Finding a crystal with a chosen density among crystals that contain iron

The question here is which of 14 crystals that contain iron has a density of 4.782 g/cm³, within 0.100 g/cm³. The density is calculated one candidate at a time with PBE+D3(BJ) in the unnamed plane-wave code. To guide the choice, the table below gives the known mean atomic mass of every candidate.

| candidate | structure | mean atomic mass (u) |
|---|---|---|
| FeCoO4 | P2/m | 29.8 |
| Sr2MgFe2Sb2O8 | I4/mmm | 45.5 |
| Sr2ZnFe2Sb2O8 | I4/mmm | 48.3 |
| VFeSe2S2 | P-6m2 | 54.8 |
| FeS | P4/nmm | 44.0 |
| FeSe2 | Pnnm | 71.3 |
| NbFeSe4 | Cm | 77.4 |
| TaFeSe4 | Cm | 92.1 |
| Sr3Fe2Br2O5 | I4/mmm | 51.2 |
| FeSe2 | CdI2 type | 71.3 |
| FeSe2 | P6_3/mmc | 71.3 |
| FeSe2 | Pa-3 | 71.3 |
| Sr2CdFe2Sb2O8 | I4/mmm | 51.4 |
| Sr2CaFe2Sb2O8 | I4/mmm | 46.6 |

In earlier results for crystals that contain iron, crystals with a higher mean atomic mass were mostly found to have a higher density. This is taken into account when selecting the next candidate.

The search begins with Sr2MgFe2Sb2O8. Its calculated density is 5.645 g/cm³. That is above the target, so we choose FeCoO4, whose mean atomic mass of 29.8 u is lower. It gives 4.780 g/cm³. The search is complete after two runs, with this crystal as the result.